## Search of crystals of space group C2/m for a crystal of given band gap

Using rVV10 in Quantum ESPRESSO, I calculate the band gap of one candidate at a time, looking among 9 crystals of space group C2/m for a value of 0.7 eV within 0.1 eV. I used structures that had already been relaxed with PBEsol. For guidance, here is the mean atomic mass of each candidate, known beforehand.

```json
[
  {"candidate": "Ti5NbO12", "mean atomic mass (u)": 29.12},
  {"candidate": "BiTeS", "mean atomic mass (u)": 122.88},
  {"candidate": "MgCd2C3N6", "mean atomic mass (u)": 30.77},
  {"candidate": "KSc2CuO4", "mean atomic mass (u)": 32.07},
  {"candidate": "TaInN2O", "mean atomic mass (u)": 67.96},
  {"candidate": "BaC2", "mean atomic mass (u)": 53.78},
  {"candidate": "W3Mo2Si10", "mean atomic mass (u)": 68.28},
  {"candidate": "Mg2As2O7", "mean atomic mass (u)": 28.22},
  {"candidate": "Cd2As2O7", "mean atomic mass (u)": 44.24}
]
```

Earlier results for crystals of space group C2/m show that those with a higher mean atomic mass mostly have a smaller band gap. I use this to guide the choice.

1. I start with BiTeS, which gives 0.0 eV.
2. Since the value falls short, I move to a lower mean atomic mass and choose W3Mo2Si10 (68.28 u). The result is 0.0 eV.
3. That is too low, so I turn to a crystal with a lower mean atomic mass: BaC2, at 53.78 u. It gives 1.8 eV.
4. Drawing a straight line through the last two points, I expect the target at a mean atomic mass of roughly 62.64 u. I pick TaInN2O (67.96 u) and get 0.7 eV.

It matches the target of 0.7 eV, and I stop after four runs.